Search over thickness of a film with (001) faces for a target net spin moment per atom of Fe (bcc)

The thickness of a film with (001) faces giving a net spin moment per atom of 3.02 μB ± 0.01 μB for Fe (bcc) is sought. Runs are made with r2SCAN in the unnamed code. The calculations used structures previously relaxed with PBE. The available settings are limited to 4.2, 8.5, 12.7 and 17 Å.

At 12.7 Å, 2.76 μB is obtained. The value is below the target. A second run at 8.5 Å is made to find the direction and gives 2.86 μB. Not far enough yet. The next run is at 4.2 Å: 3.03 μB. The value is within the tolerance, and the search was stopped here, after three runs.